The question is which of 12 crystals that contain indium reaches a formation energy of −0.579 eV/atom, within 0.040 eV/atom. Candidates are calculated one after another using PET-MAD-S 1.6 in UPET. The mean atomic mass is already known for every candidate and is listed below.

| candidate | mean atomic mass (u) |
|---|---|
| InBi (zinc blende) | 162 |
| YAl2InN4 (Pmmm) | 39 |
| Al2GaInN4 (Pm) | 37 |
| Ga3InAs4 (P3m1) | 78 |
| Ga4In4TeSe6S (Amm2) | 86 |
| In3Cu (Cu3Au type) | 102 |
| In2GeTe4 (R-3m) | 116 |
| In8SbAs6P (Cm) | 95 |
| In3AsP2 (I4/mmm) | 80 |
| LiInSe2 (P3m1) | 70 |
| ScIn3 (Cu3Au type) | 97 |
| Sr2InCdHg4 (R-3m) | 151 |

Earlier results for crystals that contain indium show that those with a higher mean atomic mass mostly have a higher formation energy. This guides the choice.

A first calculation for In3Cu gives 0.176 eV/atom. The value lies above the target. A lower mean atomic mass is called for, and Al2GaInN4, at 37 u, gives −0.976 eV/atom. The last two results give a linear estimate of about 59 u for the mean atomic mass. Among the remaining crystals LiInSe2 is closest, at 70 u. It gives −0.973 eV/atom. That is below the target, so the next candidate should have a higher mean atomic mass: In8SbAs6P, whose mean atomic mass is 95 u. It gives −0.348 eV/atom. Linear estimate from the last two results: a mean atomic mass of about 86 u. Next is Ga4In4TeSe6S (86 u), the closest left, with −0.569 eV/atom. Close enough to −0.579 eV/atom, so this crystal is the one looked for.